Screening of crystals of space group P6/mmm for a chosen value of the mean nearest-neighbour distance

Using VASP 6.6.1 at the PBEsol level, I search 9 crystals of space group P6/mmm for a mean nearest-neighbour distance of 2.65 Å, with a tolerance of 0.02 Å, calculating one candidate at a time. Each candidate's mean atomic mass is known in advance, as listed in the following table.

| candidate | mean atomic mass (u) |
|---|---|
| YPt5 | 177.38 |
| SrEuAl6Ru4 | 67.15 |
| InAu | 155.89 |
| ZnBi2 | 161.11 |
| LaZn3Pt2 | 120.87 |
| YAl3Ru2 | 62.00 |
| NaHg2 | 141.39 |
| MgCu2 | 50.47 |
| Mg2InB6 | 25.37 |

In earlier results for crystals of space group P6/mmm, candidates with a higher mean atomic mass mostly showed a larger mean nearest-neighbour distance. I choose the next candidate accordingly.

For the first candidate, LaZn3Pt2, the calculation gives 2.70 Å. The value lies above the target, so I select SrEuAl6Ru4, with a lower mean atomic mass of 67.15 u. I find 2.65 Å. This crystal matches the target of 2.65 Å within the tolerance, so it is the one I was looking for. The search took two runs.